Target: a volume per atom of 20.000 Å³ for Hf3P2S3 (P-62m), give or take 0.070 Å³. The setting to find is the share of S replaced by Se. Calculations are done with PET-OMat-S in UPET. The available settings are 0, 33.3, 66.7 and 100 %. There are no runs at any other setting.

At 0 %, the result is 19.569 Å³.

We started at one end of the settings and landed too low. So the search continues on the only side left, with 33.3 %, giving 20.030 Å³.

Inside the tolerance. The search finishes after two runs.